Crystals that contain tungsten: screening by formation energy

Among 12 crystals that contain tungsten, the one with a formation energy of -1.9588 eV/atom, within 0.0800 eV/atom, is sought. Candidates are calculated one after another with PBE, using Quantum ESPRESSO.

The candidates and their mean nearest-neighbour distances, taken from earlier calculations, are as follows.

| candidate | mean nearest-neighbour distance (Å) |
|---|---|
| TiWC (P3m1) | 2.12 |
| TiVW2C2 (Pm) | 2.08 |
| NbWC2 (R-3m) | 2.20 |
| Sr2WO5 (Pnma) | 2.06 |
| TaW (Amm2) | 2.76 |
| W2MoN3 (P3m1) | 2.00 |
| Ta2W2CN3 (P3m1) | 2.18 |
| TiW (CsCl type) | 2.75 |
| PtWO4 (P2/c) | 1.91 |
| Al7Rh3WMo (P312) | 2.64 |
| ZnWO4 (P2/c) | 1.89 |
| AgW4 (Fmmm) | 2.73 |

In selecting candidates, use was made of the observation that crystals that contain tungsten with a larger mean nearest-neighbour distance mostly have a higher formation energy, according to earlier results.

For the first candidate, TiVW2C2, the formation energy comes out as -0.4193 eV/atom. Since the result is too high, ZnWO4 is chosen next for its smaller mean nearest-neighbour distance of 1.89 Å. Its calculated value is -1.9084 eV/atom. This crystal is therefore the one sought.